For 14 crystals of four elements, a minimum direct gap of 3.980 eV is sought, within 0.200 eV. One candidate at a time is calculated, using HSE06 in VASP. A separate method, PBE, was used earlier to relax the structures. The mean atomic mass of each candidate is available beforehand. It is shown here.

| candidate | mean atomic mass (u) |
|---|---|
| ZrSiN2O (Cm) | 32.7 |
| MgZnW2O8 (P2) | 48.8 |
| SiGeC4N8 (P-43m) | 18.6 |
| VZn4AlO8 (P2/m) | 33.4 |
| Cs2Sn2Br3Cl3 (P-4m2) | 84.9 |
| SrCuBiSe3 (Cmcm) | 99.5 |
| ScTaPb2O6 (Fm-3m) | 73.6 |
| ZrHf2TiO8 (P-4m2) | 52.0 |
| LiTi2AlO6 (Pmm2) | 22.6 |
| Cs2Ga2SO3 (R-3m) | 60.7 |
| Sr2HfGeO6 (Fm-3m) | 52.2 |
| Ga2InBiO6 (R3) | 55.9 |
| BaCaHf2O6 (P4mm) | 63.0 |
| Zn3CdSe2S2 (Cmm2) | 66.3 |

For crystals of four elements, earlier results indicate that a higher mean atomic mass mostly goes with a smaller minimum direct gap. The candidates are chosen with this in mind. A first calculation is made for BaCaHf2O6. It gives 5.356 eV. This is too high. So a crystal with a higher mean atomic mass is taken next: Cs2Sn2Br3Cl3, with 84.9 u. It gives 1.490 eV. The last two results are joined by a straight line. It meets the target near a mean atomic mass of 70.8 u. So ScTaPb2O6 is taken, at 73.6 u, and gives 4.017 eV. This crystal meets the requirement. The search is finished after three runs.